Screening crystals that contain lanthanum by shear modulus

Among 11 crystals that contain lanthanum, we look for one with a shear modulus of 17.65 GPa, to within 2.00 GPa. Candidates are calculated one after another with MACE-MPA-0 in MACE 0.3.16.

The formation energy of every candidate is already known from earlier calculations. The table lists these values.

| candidate | structure | formation energy (eV/atom) |
|---|---|---|
| KLaNb2O6 | P4/mmm | −2.819 |
| LaIn6 | P4/nbm | −0.225 |
| LaLuTl2S4 | C2/m | −1.498 |
| La2CoNiSe6 | R-3 | −1.033 |
| RbLaHf2O6 | P4/mmm | −3.426 |
| Na2LaLuO4 | I-4m2 | −2.902 |
| LaNbO4 | P2/c | −3.271 |
| LaSm | R-3m | 0.005 |
| LaYTi2O6 | P4/mmm | −3.239 |
| LaScO3 | C2/c | −3.674 |
| La2TiCoS6 | P4/mmm | −1.325 |

Earlier results for crystals that contain lanthanum show that those with a higher formation energy mostly have a lower shear modulus. This guides the choice of the next candidate.

First comes La2TiCoS6, whose shear modulus is 26.36 GPa. This is too high, so the next candidate has a higher formation energy: LaIn6, at −0.225 eV/atom. It gives 12.23 GPa. From a straight line through the two latest results, the target lies at a formation energy of roughly −0.647 eV/atom. We take La2CoNiSe6, with −1.033 eV/atom, and obtain 17.77 GPa. This is the crystal sought. It was found after three runs.